We search 12 crystals that contain sulfur for a minimum direct gap of 2.456 eV within 0.090 eV, calculating each candidate separately with PBEsol in GPAW. Before these calculations, we relax all crystal structures with r2SCAN.

The following table gives the known mean atomic mass for all candidates.

\begin{tabular}{lrr}
\hline
candidate & structure & mean atomic mass (u) \\
\hline
Ge6Te3Se2S & C2/m & 84.05 \\
InPS4 & I-4 & 45.67 \\
PbSO3 & P2\_1/m & 57.45 \\
Zn6Se5S & Cm & 68.27 \\
Zn2SeS & P3m1 & 60.45 \\
Pb3Te2S & I4/mmm & 151.48 \\
AgGaS2 & I-42d & 60.43 \\
Pb3Se2S & C2/m & 135.27 \\
LiTa2AgS6 & R3 & 66.91 \\
Mg5Zn3Se4S4 & Cm & 47.61 \\
CuBSeS & P-4 & 46.35 \\
Cd2HgSeS2 & Imm2 & 94.75 \\
\hline
\end{tabular}

Earlier results for crystals that contain sulfur show that those with a higher mean atomic mass mostly have a smaller minimum direct gap. This guides the choice among the candidates.

1. The first candidate is Cd2HgSeS2, with a minimum direct gap of 0.186 eV.
2. That is too low, so the next candidate has a lower mean atomic mass: InPS4, at 45.67 u. It gives 2.434 eV.

This crystal meets the target, and the search ends.